At which biaxial strain in the (100) plane does the volume per atom of Al2Cu2TeS3 (C2) come to 20.67 Å³, within 0.02 Å³? I answered this with PET-MAD-S 1.6 calculations in UPET 0.3.1. The available settings are 0, +0.75, +1.5 and +2.25 %. No runs are possible between or beyond these values.

I began with a run at 0 % and got 20.32 Å³. The value so far is too low. Since stretching a crystal usually gives it more volume, I moved to +0.75 %, which gave 20.44 Å³. A linear estimate from the last two runs points to about +2.19 %. I used +2.25 %, the closest available setting, and it gave 20.66 Å³. Since this lies within the tolerance, no further runs were needed. The search took three runs in total.